This section finds the pressure at which Al2CuIr (P4/mmm) has a minimum optical phonon frequency of 128 cm⁻¹, within 1 cm⁻¹. The runs use PBEsol in GPAW 26.7.0. The calculations cover only the settings 0, 2, 4 and 8 GPa.

A first run is made at 0 GPa. The result is 121 cm⁻¹.

The opening run used the extreme setting at one end. Its result was too low. So the search moves inward to 2 GPa. This gives 124 cm⁻¹.

A straight line through the last two points crosses the target at about 4.7 GPa. The run at 4 GPa, the nearest setting, gives 128 cm⁻¹.

With this, the target is reached. Three runs were needed in total.